## Finding the biaxial strain in the (001) plane at which TaRuWMo (F-43m) attains a chosen density

This section concerns the biaxial strain in the (001) plane needed for the density of TaRuWMo (F-43m) to reach 14.247 g/cm³, within a tolerance of 0.020 g/cm³. I ran MACE-MPA-0 calculations in MACE 0.3.16 at successive settings. Calculations can be carried out only at the following settings: 0, +1, +2 and +3 %.

The first run, at 0 %, gave 14.678 g/cm³. It is known that stretching a crystal usually lowers its density. As my value so far was too high, I moved to +1 %, where the calculation gave 14.540 g/cm³.

The last two runs, joined by a straight line, point to about +3.1 %. At +3 %, the closest available setting, I obtained 14.240 g/cm³. This lies within the tolerance around the target of 14.247 g/cm³, so I ended the search after three runs.